# Films that contain chlorine: picking a crystal by its electron affinity

The task is to find, among 9 films that contain chlorine, one with an electron affinity of 1.5 eV, to within 0.1 eV. Each candidate needs its own PBE calculation in VASP 6.6.1.

For each candidate we already know the band gap from previous calculations, as the table shows.

```
candidate,crystal structure,film,band gap (eV)
ScH2Cl(11-20),P6/mmm,7.1 Å,1.2
Cs2CdCl4(100),I4/mmm,8.1 Å,3.0
Cu3Ag2BrCl4(11-20),R3m,5.9 Å,1.4
NaAgBrCl(11-20),R3m,8.3 Å,2.4
Li2ICl(11-20),R-3m,10.0 Å,3.6
La2I3Cl3(0001),–,"9 Å, I at the surface",2.2
CsClO3(100),Pmn2_1,16.4 Å,5.2
Na3Ag2Cl5(100),C2/m,22.9 Å,2.4
Sr2IBrCl2(11-20),R3m,7.2 Å,3.7
```

Past results for films that contain chlorine guide the search. In these crystals a larger band gap mostly means a smaller electron affinity.

1. First you compute Na3Ag2Cl5(100) and get 4.3 eV.
2. Since the value exceeds the target, CsClO3(100) comes next, with a larger band gap of 5.2 eV. It gives 1.1 eV.
3. Too low, so you choose Sr2IBrCl2(11-20), whose band gap is smaller at 3.7 eV. The calculation gives 2.1 eV.

The search ends here without a match. The results so far and the rule that guides the search place the band gap of the wanted crystal between 3.7 eV and 5.2 eV, but none of the untried candidates lies in that range. The closest result is that of CsClO3(100), at 1.1 eV.